For TiNb3C2N2 (P3m1), the biaxial strain in the (0001) plane that gives a mean nearest-neighbour distance of 2.216 Å, within 0.001 Å, is sought with PBE calculations in VASP. Runs can be made at -0.5, 0, +0.5 and +1 % and at no other settings.

The first run, at +0.5 %, gives 2.220 Å. The current value is too high. As stretching a crystal usually moves its atoms apart, the search steps to −0.5 % and obtains 2.210 Å. A straight line through the last two runs reaches the target at about +0.10 %. The nearest available setting, 0 %, gives 2.215 Å. That is close enough to 2.216 Å, within tolerance, so no further run is made.